Our question: among 9 crystals of the NiAs type, which one has a density of states near the Fermi level of 0.739 states/eV per atom, to within 0.010 states/eV per atom? Each candidate is calculated separately with r2SCAN+rVV10 in VASP. The structures used here were relaxed beforehand with PBEsol, another method.

Here is the mean atomic mass of each candidate, known before the search begins.

| candidate | mean atomic mass (u) |
|---|---|
| NiSb | 90.2 |
| CoBi | 134.0 |
| CrSb | 86.9 |
| NiAs | 66.8 |
| RhTe | 115.3 |
| MoP | 63.5 |
| NiTe | 93.1 |
| NiBi | 133.8 |
| ScTe | 86.3 |

A useful pattern from earlier results: among crystals of the NiAs type, a higher mean atomic mass mostly comes with a higher density of states near the Fermi level. We will use this as a guide.

1. Our first calculation is for RhTe, with a result of 0.565 states/eV per atom.
2. To bring the value up toward the target, we try CoBi, with a higher mean atomic mass of 134.0 u. The result is 0.741 states/eV per atom.

After two runs, we have our answer: CoBi, with 0.741 states/eV per atom, meets the target of 0.739 states/eV per atom.